**Which biaxial strain in the (110) plane gives RhRu3 (Cu3Au type) the wanted mean nearest-neighbour distance**

Question: at which biaxial strain in the (110) plane does the mean nearest-neighbour distance of RhRu3 (Cu3Au type) reach 2.6395 Å, within 0.0020 Å? Answered by calculations with PBEsol in the unnamed plane-wave code. Only the following settings are open for runs: 0, +1, +2 and +3 %.

At 0 % the first run gives 2.6652 Å.
The starting setting was the end of the available range, and its value was too high. The search can move in one direction only. Next: +1 %, giving 2.6512 Å.
A linear estimate gives about +1.8 %. Run at +2 %, nearest possible: 2.6383 Å.
The target was 2.6395 Å, and this result is within tolerance. Done.